This section searches 11 cadmium-doped crystals for a crystal with a change in volume per atom of 1.6 %, to within 0.1 %. Each candidate in turn is calculated in the unnamed code with HSE06. Earlier calculations give the distance to the site's neighbours of each candidate, as listed in the following table.

<table>
<tr><th>candidate</th><th>crystal structure</th><th>defect</th><th>mean distance to neighbours (Å)</th></tr>
<tr><td>BaIn9Ir2</td><td>P6/mmm</td><td>Cd-doped, cell of 24 atoms</td><td>3.15</td></tr>
<tr><td>MgIn7</td><td>Fm-3m</td><td>Cd-doped, cell of 32 atoms</td><td>3.34</td></tr>
<tr><td>Mg2ZnSe2S</td><td>Cmc2_1</td><td>Cd-doped, cell of 48 atoms</td><td>2.58</td></tr>
<tr><td>In2SnBi2</td><td>C2/m</td><td>Cd-doped, cell of 30 atoms</td><td>3.02</td></tr>
<tr><td>La3Au3Bi4</td><td>I-43d</td><td>Cd-doped, cell of 40 atoms</td><td>3.12</td></tr>
<tr><td>Ag2Au7</td><td>P-31m</td><td>Cd-doped, cell of 27 atoms</td><td>2.92</td></tr>
<tr><td>Ca3InO</td><td>Pm-3m</td><td>Cd-doped, cell of 35 atoms</td><td>2.91</td></tr>
<tr><td>ZnCu2SiS4</td><td>Pmn2_1</td><td>Cd-doped, cell of 32 atoms</td><td>2.53</td></tr>
<tr><td>Bi</td><td>R-3m</td><td>Cd-doped, cell of 32 atoms</td><td>3.36</td></tr>
<tr><td>WN</td><td>WC type</td><td>Cd-doped, cell of 36 atoms</td><td>2.33</td></tr>
<tr><td>MgCu2GeTe4</td><td>I-42m</td><td>Cd-doped, cell of 32 atoms</td><td>2.81</td></tr>
</table>

Within cadmium-doped crystals, earlier results show the change in volume per atom mostly falling as the distance to the site's neighbours rises, so that a larger distance to the site's neighbours points to a smaller change in volume per atom. This guides the selection. We begin with Cd-doped MgIn7, which gives 0.5 %. Being too low, the value points to a smaller distance to the site's neighbours. Accordingly, Cd-doped In2SnBi2 (3.02 Å) is calculated next, giving -0.3 %. The result for Cd-doped In2SnBi2 moved away from the target, against the rule of thumb, so the distance to the site's neighbours is evidently not all that counts. The search therefore continues. Being too low, the value points to a smaller distance to the site's neighbours. Accordingly, Cd-doped ZnCu2SiS4 (2.53 Å) is calculated next, giving 1.6 %. Here the target of 1.6 % is met, and the crystal in question has been found after three runs.